# The share of Ge replaced by Si at which Ge2SnN4 (Pm) attains a given maximum zone-centre vibration frequency

At what share of Ge replaced by Si does the maximum zone-centre vibration frequency of Ge2SnN4 (Pm) come to 933 cm⁻¹, within 6 cm⁻¹? This is settled by calculations with r2SCAN in the unnamed code. No settings other than 0, 25, 50, 75 and 100 % were accessible to the calculations.

A first calculation at 100 % gives 1017 cm⁻¹. The first run, at the extreme end of the available settings, gives a value above the target, so only the settings on one side remain. The next is 75 %, which gives 1014 cm⁻¹.

The target lies further on, and the run at 50 % yields 1008 cm⁻¹. Since the last step fell short in the right direction, the next run goes on to 25 % and gives 931 cm⁻¹. The result meets the target of 933 cm⁻¹ within the tolerance, so the search stops here.